The aim of this part was to find the pressure at which the lattice parameter a of Ni2SiGe (P2_1/m) reached 5.225 Å, within 0.008 Å. To answer this, calculations were run with PW91 in SIESTA 5.4.2. Because runs were possible at 0, 2.5, 5 and 7.5 GPa only, the search was restricted to this set of settings.

At 5 GPa, the first calculation gave 5.248 Å.

At this point the value was too high. From physics, pressure usually shortens the lattice parameters. Following this, 7.5 GPa was run next and gave 5.208 Å. The search stopped with no setting inside the tolerance. Between the neighbouring settings 5 GPa and 7.5 GPa the result passed 5.225 Å, but neither point was near enough. The closest was 7.5 GPa, which gave 5.208 Å. Drawing a straight line between the two results gave roughly 6.4 GPa for the target.